Which of the crystals of space group R3m that contain sulfur reaches a given elastic constant C12

The question here is which of 10 crystals of space group R3m that contain sulfur reaches an elastic constant C12 of 58.98 GPa, within 1.00 GPa. Candidates are calculated one after the other with Stillinger-Weber, using LAMMPS. The table below lists the volume per atom of each candidate, taken from earlier calculations.

```
candidate      volume per atom (Å³)
CdZnS2                       22.155
Cd2Hg5S7                     25.050
Cd7Se3S4                     26.027
Zn2CdHgS4                    22.230
Zn2Hg6Te6SeS                 30.364
ZnCd4Te3S2                   28.976
Zn5Hg2TeS6                   22.599
Zn5Te4S                      26.531
Cd7SeS6                      25.227
Cd4Hg4TeSe4S3                27.496
```

Among crystals of space group R3m that contain sulfur, earlier results suggest that the elastic constant C12 mostly falls as the volume per atom rises. The search uses this to choose the next candidate. Cd2Hg5S7 is calculated first, with a result of 46.84 GPa. Too low, so the next choice is Zn2CdHgS4, whose volume per atom is smaller (22.230 Å³). The result is 58.67 GPa. With 58.67 GPa, Zn2CdHgS4 reaches the target of 58.98 GPa after two runs.